## Finding a crystal with a given maximum zone-centre phonon frequency without LO shift among crystals that contain silver

Among 9 crystals that contain silver, I look for one whose maximum zone-centre phonon frequency without LO shift is 516.2 cm⁻¹ within 20.0 cm⁻¹. Each candidate gets its own SevenNet-l3i5 calculation in SevenNet.

Earlier calculations provide the mean nearest-neighbour distance for all candidates, as follows.

| candidate | mean nearest-neighbour distance (Å) |
|---|---|
| AgAuO2 (R-3m) | 2.130 |
| CaY6Ag (P-6m2) | 3.515 |
| AgPO3 (R-3c) | 1.916 |
| AlAgTe2 (R-3m) | 2.897 |
| Ag3Pd3Sn2 (Pmm2) | 2.831 |
| Ta8Ag2O21 (C2/m) | 2.001 |
| Ag3SF2 (Immm) | 2.446 |
| GdAgPb (P6_3/mmc) | 3.019 |
| Cu3Ag2 (R-3m) | 2.614 |

Earlier results for crystals that contain silver show that those with a larger mean nearest-neighbour distance mostly have a smaller value of maximum zone-centre phonon frequency without LO shift. I use this to choose the next candidate.

The search begins with AlAgTe2. Its maximum zone-centre phonon frequency without LO shift is 230.2 cm⁻¹. Too low, so I move to a smaller mean nearest-neighbour distance and pick Ag3SF2 (2.446 Å). The result is 251.7 cm⁻¹. Since this falls short, the next candidate should have a smaller mean nearest-neighbour distance. I choose AgPO3, at 1.916 Å, and get 519.0 cm⁻¹. This crystal meets the target, and I end the search.